A hunt through crystals of space group Pmm2 that contain phosphorus for a given band gap

We have 8 crystals of space group Pmm2 that contain phosphorus and want one with a band gap of 0.807 eV, give or take 0.020 eV. Each candidate gets its own PW91 calculation in Quantum ESPRESSO. All calculations start from crystal structures that PBEsol has already relaxed.

The mean atomic mass of every candidate is already known, as the table below lists.

| candidate | mean atomic mass (u) |
|---|---|
| In4SbAs2P | 95 |
| LaAlAsP | 68 |
| In4As3P | 89 |
| AlInAsP | 62 |
| Al4BiSbP2 | 63 |
| In4Sb3P | 107 |
| TaNb2VAs2P2 | 79 |
| Al4SbAsP2 | 46 |

Among crystals of space group Pmm2 that contain phosphorus, a higher mean atomic mass mostly goes with a smaller band gap, according to earlier results. The search uses this to pick its next candidate.

1. For In4As3P, the first candidate, the calculation returns 0.000 eV.
2. Too low. We turn to AlInAsP, whose mean atomic mass is lower at 62 u, and obtain 0.802 eV.

With that, the search finds its crystal and ends.